Using LDA in CP2K 2026.2, we looked for the pressure at which the volume per atom of CoNi3Si8 (Pmmm) comes to 12.46 Å³, allowing a deviation of 0.04 Å³. Calculations are available only at 0, 5, 10 and 15 GPa, so the answer is limited to these settings.

The search began at 10 GPa, where the value is 11.84 Å³.

So far the result is too low. Because pressure lowers the volume per atom, the search continued with 0 GPa and obtained 12.45 Å³. That is close enough to the target, 12.46 Å³, and the search stops here after two runs.